The aim is to identify, among 13 crystals that contain zinc, a crystal whose formation energy is -2.07 eV/atom within 0.06 eV/atom. Calculations with PBE+D3(BJ) in SIESTA 5.4.2 are performed on one candidate at a time.

The mean atomic mass of each candidate is already known and is listed in the following table.

```
candidate      structure  mean atomic mass (u)
Zn4SeS3             P3m1                  54.6
Cu2ZnSnSe4           I-4                  78.4
ZnHg5S6               Pm                 105.1
MgZn3Sn2Se3S3       P31m                  65.9
ZnCdSiGeO6            R3                  37.4
Mg2Zn3SnSe3S3       P31m                  58.0
Ba3ZnP2S          P4/mmm                  81.6
MgZnGe2O6             R3                  33.1
Zn7Se6S             Imm2                  68.8
Mg2Zn2Cd2S5O          Cm                  48.4
MgZnS10             C2/m                  34.2
MgZnO2             I-42d                  30.4
MgZn2SnO4           C2/m                  42.2
```

Prior results for crystals that contain zinc suggest that the formation energy is mostly higher where the mean atomic mass is higher, and the search makes use of this relation. The initial candidate, ZnCdSiGeO6, gives a value of -1.81 eV/atom. Because this value is above the target, the next calculation concerns MgZnO2, whose mean atomic mass is lower, at 30.4 u. It returns -2.06 eV/atom. The result matches the target of -2.07 eV/atom, so this crystal is the one sought, found after two runs.